# Determination of the thickness of a film with (110) faces at which HfSiO4 (I4_1/amd) attains a prescribed electron affinity

For HfSiO4 (I4_1/amd), the thickness of a film with (110) faces is sought at which the electron affinity equals 3.13 eV within a tolerance of 0.03 eV. The calculations are done with r2SCAN+D3(BJ)-ATM in the unnamed plane-wave code. Only the settings 4.7, 7, 9.3 and 11.6 Å are available for the runs.

The search begins at 7 Å, where the result is 3.30 eV. The result lies above the target, and one run alone does not indicate the direction of change. A second run at 4.7 Å gives 3.59 eV. The last step took the result further from the target, so the search turns to 11.6 Å, on the other side. It gives 3.06 eV. Since the results at 7 Å and 11.6 Å enclose the target, 9.3 Å is chosen next, between the two. The result is 3.14 eV. The target is thus met within the tolerance, and the search concludes after four runs.